The minimum direct gap of LuYSi2O7 (C2/m) was to be brought to 4.68 eV, within 0.01 eV, by choosing the biaxial strain in the (100) plane. Each run used LDA in GPAW. The calculations used structures relaxed beforehand with r2SCAN. Runs were possible only at -1.5, -1, -0.5 and 0 %.

The first run, at 0 %, gave 4.58 eV.

Since the opening run sat at the edge of the available settings and came out too low, only one direction was left to search. -0.5 % followed and returned 4.63 eV.

From a straight line through the last two points, the target lay at about -1.00 %. A run at the nearest available setting, -1 %, returned 4.68 eV.

As this lay within the tolerance, the search stopped here, having used three runs.